Here the aim is to adjust the biaxial strain in the (0001) plane until the band gap of AlGaO3 (R3c) comes within 0.02 eV of 5.63 eV. Each run is a calculation with HSE06@PBE in GPAW 26.7.0. It should be mentioned that the crystal structures were taken from an earlier relaxation with PBE. The available settings are limited to -3, -2, -1 and 0 %, and the answer must be sought among these.

A first calculation is made at −3 %. The result is 5.77 eV. Since the first run sat at the edge of the available settings and its value was too high, the remaining settings all lie on one side. Of these, −1 % is tried next and gives 5.48 eV.

The last two runs define a straight line, which crosses the target at approximately −2.0 %. At the nearest available setting, −2 %, we obtain 5.64 eV. This is within the tolerance of the target, so the search ends here after three runs.